Calculations with r2SCAN in VASP 6.6.1 seek the biaxial strain in the (100) plane at which the volume per atom of HfTiNb2Si4 (Pm) equals 15.2 Å³, within 0.1 Å³. Calculations are available only at -1.5, -0.75, 0, +0.75 and +1.5 %.

The search starts at 0 %. This gives 15.5 Å³. So far the value was too high. The search moved to -0.75 % because stretching a crystal usually gives it more volume. This run gave 15.4 Å³. By a linear estimate, the target lies at about -2.25 %. The run is made at -1.5 %, the nearest possible setting. It yields 15.2 Å³. This is within the tolerance, and the search ended.